# Search over pressure for a chosen lattice parameter c of PtSe2 (CdI2 type)

For PtSe2 (CdI2 type), the pressure is varied until the lattice parameter c reaches 4.701 Å within 0.007 Å. All runs use PBE+D3(BJ) in GPAW 26.7.0. The set of permitted settings is limited to 0, 1, 2 and 3 GPa.

A first calculation at 3 GPa gives 4.664 Å. It is known that pressure usually shortens the lattice parameters. As the value so far is too low, 2 GPa is the appropriate next setting. It yields 4.704 Å.

This is within the tolerance of the target, and the search ends after two runs. Interpolation between the runs places the exact value of 4.701 Å at about 2.08 GPa.